The target is a volume per atom of 23.836 Å³, within 0.300 Å³. There are 9 crystals of space group I-4m2 that contain arsenic to choose from. Candidates are calculated one by one, using r2SCAN+D3(BJ)-ATM in the unnamed code. The table below shows the known mean atomic mass of each candidate.

\begin{tabular}{lr}
\hline
candidate & mean atomic mass (u) \\
\hline
AlGa5In2As8 & 75.3 \\
In2AgAsSe2 & 95.1 \\
In2CuAsTe2 & 103.9 \\
Ga3As2N & 62.2 \\
In2CuAsS2 & 72.0 \\
Ga3Sb2As & 87.9 \\
Ga3As2P & 65.0 \\
Al5GaIn2As8 & 64.6 \\
Ga3SbAs2 & 80.1 \\
\hline
\end{tabular}

Earlier results for crystals of space group I-4m2 that contain arsenic show a trend. Those with a higher mean atomic mass mostly have a larger volume per atom. This guides the choice. Start with Ga3Sb2As. The calculation gives 26.414 Å³. The result is above the target. A crystal with a lower mean atomic mass is needed. AlGa5In2As8 has a mean atomic mass of 75.3 u, and it gives 23.856 Å³. That is close enough to 23.836 Å³. So this crystal is the answer. It took two runs.